For Zr3Ga2 (P4/mbm), we search for the shear strain between [100] and [001] that brings the mean nearest-neighbour distance to 2.6783 Å within 0.0008 Å. Each run is a PBEsol calculation in VASP. For this question the available settings are 0, +1.5, +3 and +4.5 %. Intermediate values cannot be run.

The first run, at 0 %, gives 2.6890 Å.

Because the first run already sat at the end of the range and came out too high, every remaining setting lies on one side of it. We therefore continued with +3 % and obtained 2.6781 Å.

With this result inside the tolerance, the search is complete. It took two runs in total.

For reference, interpolating between runs gives about +2.94 % as the setting for exactly 2.6783 Å.